At which biaxial strain in the (001) plane does BeAg2SnSe4 (I-42m) have a mean nearest-neighbour distance of 2.391 Å, within 0.001 Å? The calculations below, done with PBEsol in VASP, answer this. We can only run the calculations at -1, 0, +1 and +2 %.

The first run, at 0 %, gives 2.380 Å.

The value so far is too low. Since stretching a crystal usually moves its atoms apart, the next run was +2 %, which gave 2.391 Å. That is within the tolerance of the target, so the search ends here.